We look for the pressure at which the lattice parameter a of HfVWC3 (P-3m1) equals 3.0911 Å, allowing a tolerance of 0.0020 Å. The answer comes from calculations with PBE in the unnamed code. The data set covers the settings 0, 5, 10 and 15 GPa and no others.

The first run, at 15 GPa, gives 3.0600 Å. The value so far is too low. Since pressure usually shortens the lattice parameters, the next setting to try is 10 GPa, which gives 3.0749 Å. Drawing a straight line through the last two points gives about 4.6 GPa for the target. The nearest setting we can use is 5 GPa. It gives 3.0908 Å. This is close enough to 3.0911 Å to stop, after three runs in total.